# Finding the pressure that gives GeC (P3m1) a chosen maximum zone-centre phonon frequency without LO shift

For GeC (P3m1), the task is to find the pressure at which the maximum zone-centre phonon frequency without LO shift equals 793.61 cm⁻¹ to within 6.00 cm⁻¹. The runs below are GFN1-xTB calculations done in tblite 0.8.0. The runs can only be made at the following settings: 0, 5, 10 and 20 GPa.

The search begins with a run at 0 GPa, which gives 679.11 cm⁻¹. The first run was made at an extreme setting, and the result was below the target. This leaves settings on one side only. We therefore try 5 GPa next and obtain 709.78 cm⁻¹. The last two runs define a straight line, which crosses the target at about 18.7 GPa. At 20 GPa, the nearest available setting, the result is 790.69 cm⁻¹. That is close enough to 793.61 cm⁻¹, and no further runs are needed.